At which biaxial strain in the (11-20) plane does the volume per atom of Mg2Zn3O5 (R3m) come to 11.58 Å³, within 0.01 Å³? I answered this with rigid-ion Morse calculations in LAMMPS 22 Jul 2025. Runs can be done at -2.25, -1.5, -0.75 and 0 % and at no other setting.

The first run, at -1.5 %, gave 11.66 Å³.

The current value is too high. Stretching a crystal usually gives it more volume, so I chose -2.25 % as the next setting. It gave 11.58 Å³.

Since this lies within the tolerance, no further runs were needed. The search took two runs in total.